Adjusting the strain along [0001] under uniaxial stress to reach a required c-axis Drude plasma energy of PdTe (NiAs type)

The question is at which strain along [0001] under uniaxial stress the c-axis Drude plasma energy of PdTe (NiAs type) reaches 7.143 eV, within 0.020 eV. This is answered by calculations with PBEsol in Quantum ESPRESSO 7.5. Calculations can be carried out at -3.6, -2.4, -1.2 and 0 % only.

A first calculation was made at -3.6 %, giving 7.198 eV. -2.4 % was taken next, giving 7.081 eV. This follows because the first run, made at an extreme setting, was too high, so only settings on one side were left. No available setting reaches the target of 7.143 eV within tolerance. It is bracketed by the neighbouring settings -3.6 % and -2.4 %, of which -3.6 % is closer, with 7.198 eV. From a straight line between the two results, the target would be met at about -3.0 %.